Among 12 crystals that contain ruthenium, a density of states near the Fermi level of 0.241 states/eV per atom (tolerance 0.030 states/eV per atom) is sought. Each candidate is calculated in turn with PBE using Quantum ESPRESSO 7.5. The mean atomic mass of each candidate is already known and is listed below.

```
candidate	structure	mean atomic mass (u)
RuCS	Pmn2_1	48
SrCaHfRuO6	F-43m	50
TiAlRu2	P4/mmm	69
Ru2AsP	Pmc2_1	77
RuWN	P4/nmm	100
MnRuAs	P-62m	77
YRu2Si2	I4/mmm	69
RuMoN2	Pnnm	56
IrRu	P-3m1	147
RuSi	Pnma	65
AlCuIrRu	P4mm	96
NiAg2Ru	R3m	94
```

Trend from earlier results, limited to crystals that contain ruthenium: higher mean atomic mass, mostly higher density of states near the Fermi level. Candidates are picked accordingly.

The search starts with RuMoN2, which gives 0.776 states/eV per atom. This is too high, so the next candidate has a lower mean atomic mass: RuCS, with 48 u. It gives 0.214 states/eV per atom. The target value 0.241 states/eV per atom is met by this crystal, and the search stops.